Among 15 crystals that contain mercury, which one has an elastic constant C11 of 66.37 GPa to within 1.00 GPa? We calculate the elastic constant C11 with Stillinger-Weber in LAMMPS 22 Jul 2025, taking one candidate at a time.

For each candidate, the volume per atom is already known from earlier calculations, and we list it below.

```
candidate    structure  volume per atom (Å³)
Cd7HgTe2S6        P3m1                26.905
Zn5HgTe6          P3m1                29.211
Hg5Te4Se         I-4m2                32.538
Hg5SeS4            R3m                25.689
Cd4HgTe5           I-4                33.924
Zn5Hg3S8          P3m1                21.684
HgCdSe2           P3m1                27.914
Cd4HgTe4Se         R3m                32.596
Zn2CdHgTe4        P3m1                30.950
CdHg2Te2S         P3m1                30.572
ZnHg2Se3         I-4m2                26.225
Cd2Hg5Se7          R3m                28.014
CdHg4Te4Se         R3m                32.589
Hg3SeS2           P3m1                26.072
Zn2CdHg3Se6       P3m1                26.102
```

We know from earlier results that, within crystals that contain mercury, a larger volume per atom usually comes with a lower elastic constant C11, and we let this guide the choice.

1. We begin with Cd2Hg5Se7, whose elastic constant C11 comes out at 84.22 GPa.
2. Since the value is too high, we choose Hg5Te4Se, which has a larger volume per atom of 32.538 Å³. The calculation yields 65.96 GPa.

Since the result falls within the tolerance, the search ends with this crystal.